The task is set for HfTi3O8 (C222). At which biaxial strain in the (001) plane does its minimum direct gap come to 2.25 eV, within 0.01 eV? Calculations with PBEsol in Quantum ESPRESSO are used to answer this. The runs are limited to -3, -2, -1 and 0 %.

At 0 %, a first value of 2.30 eV is obtained. Too high a value was returned by the first run. That run had been made at an extreme setting. For this reason the remaining candidates all lie on one side, and −1 % is taken next. The result is 2.26 eV. The target of 2.25 eV is therefore reached within the tolerance. The search stops here.